# Searching crystals that contain iron for a crystal with the wanted degree of spin polarisation near the Fermi level

The question is which of 13 crystals that contain iron has a degree of spin polarisation near the Fermi level of 36 %, within 2 %. I calculate the degree of spin polarisation near the Fermi level with r2SCAN+rVV10 in the unnamed code, one candidate at a time. These values use structures that I first relax with PBE.

Each candidate's mean atomic mass, already known beforehand, is in the table below.

```
candidate,mean atomic mass (u)
SrFe2SnO6 (P4/mmm),41.40
FeNi (P4/mmm),57.27
Fe3Co2Ni (P-3m1),57.35
SrZrFe2O6 (P4/mmm),38.65
MnFeNi (I4mm),56.49
Fe4Co3Ni (P4/mmm),57.36
FeNi3 (Pmmn),57.98
Fe2CoNi (Cm),57.33
LaYFe2O6 (P4/mmm),43.55
Sr2HfFeO6 (Fm-3m),50.56
Fe3RuN (C2),56.52
Fe2O3 (R-3c),31.94
Fe3CoNiPd (Amm2),65.26
```

Among crystals that contain iron, a higher mean atomic mass mostly goes with a higher degree of spin polarisation near the Fermi level, according to earlier results. That guides which candidate I try. I start with Fe3CoNiPd, which gives 68 %. The value is too high. Next is Sr2HfFeO6, with a lower mean atomic mass of 50.56 u, and it gives 99 %. The result for Sr2HfFeO6 moves away from the target, against the rule of thumb, so the mean atomic mass is not all that counts. Since the result lies above the target, I pick Fe2O3, whose mean atomic mass is lower at 31.94 u. It gives 36 %. That is within the tolerance, so this is the crystal the search was for.